Finding the thickness of a film with (10-10) faces at which GaInCu2O4 (P-3m1) has a desired minimum direct gap

Using GPAW with revPBE+D3(BJ), we searched for the thickness of a film with (10-10) faces that brought the minimum direct gap of GaInCu2O4 (P-3m1) to 0.700 eV, within a tolerance of 0.010 eV. All calculations used structures previously relaxed with PBEsol. Only the settings 5.4, 8.2, 10.9 and 13.6 Å were available for the calculations.

The search began at 5.4 Å, which gave 0.992 eV. An extreme setting was used first, and its result was too high. This left settings on one side only. Of these, 8.2 Å was calculated next, with a result of 0.817 eV. Since the last change was in the correct direction but too small, we continued to 10.9 Å and obtained 0.769 eV. The last step went in the right direction but not far enough, so the next run was made further on, at 13.6 Å. It gave 0.706 eV. This met the target of 0.700 eV within the tolerance, completing the search after four runs.